## Setting the mean nearest-neighbour distance of Sc3GaO6 (R3) through the biaxial strain in the (11-20) plane

The goal is a mean nearest-neighbour distance of 2.0163 Å for Sc3GaO6 (R3), within 0.0010 Å. We look for the biaxial strain in the (11-20) plane that gives it. The runs use PBEsol in VASP 6.6.1. The catch is that runs exist for -3, -1.5, 0, +1.5 and +3 % and for nothing in between.

We start at 0 %. The result is 2.0086 Å.

The value came out too low. What we know is that stretching a crystal usually moves its atoms apart. So +3 % is the sensible next step. It gives 2.0156 Å.

That result falls inside the tolerance. The search ends here, with two runs in total.